Search among films with (0001) faces for a crystal with a given work function

Calculations with PBE in ABINIT were run on one candidate at a time to find which of 9 films with (0001) faces had a work function of 4.911 eV, within 0.090 eV.

The following values of mean nearest-neighbour distance, one per candidate, came from earlier calculations.

| candidate | crystal structure | film | mean nearest-neighbour distance (Å) |
|---|---|---|---|
| Na(0001) | – | 8 Å, Na at the surface | 3.6141 |
| LiAg2(0001) | P-3m1 | 13.7 Å | 2.7517 |
| Al(0001) | hcp | 4.7 Å | 2.8548 |
| Ru(0001) | hcp | 10.7 Å | 2.6104 |
| Rb(0001) | – | 8 Å, Rb at the surface | 4.6749 |
| Cs(0001) | – | 8 Å, Cs at the surface | 4.6749 |
| Ag(0001) | P6_3/mmc | 4.8 Å | 2.9142 |
| Ti(0001) | hcp | 16.2 Å | 2.8005 |
| K(0001) | – | 8 Å, K at the surface | 4.6749 |

Candidates were picked using a trend seen in earlier results for films with (0001) faces, where those with a larger mean nearest-neighbour distance mostly showed a smaller work function.

The first calculation, for Ag(0001), gave 4.571 eV.

Being too low, the value called for a crystal with a smaller mean nearest-neighbour distance. Ru(0001), at 2.6104 Å, was chosen and gave 4.920 eV.

The tolerance was met with this crystal, and the search ended.